This section identifies which of 12 crystals that contain iron has a longitudinal speed of sound of 6.09 km/s, within 0.02 km/s. The longitudinal speed of sound is calculated for one candidate at a time with MEAM in LAMMPS. From earlier calculations, the candidates have the following values of volume per atom.

```
candidate,volume per atom (Å³)
MnFeCo3Ni3 (P-4m2),11.3
MnFe2Co (C2/m),11.7
Mn2Fe3Co3 (Pmma),11.5
CrFeNi2 (P4mm),11.5
MnFe2Ni9 (P-3m1),11.3
FePd (P3m1),13.5
MnFeNi2 (P4mm),11.6
MnFeNi2 (C2/m),11.6
MnFeCoNi5 (Pmm2),11.3
MnFeCo6 (Fm-3m),11.2
MnFeNi2 (I-4m2),11.6
FeCo8Ni3 (P-31m),11.1
```

For crystals that contain iron, previous results show a lower longitudinal speed of sound in most cases where the volume per atom is larger. This relation directs the search.

The search begins with MnFeCoNi5, whose longitudinal speed of sound comes out as 5.87 km/s. As the result falls short of the target, the next candidate has a smaller volume per atom. This is FeCo8Ni3, at 11.1 Å³, which gives 6.09 km/s. The result matches the target of 6.09 km/s within the tolerance, so this is the crystal that was looked for.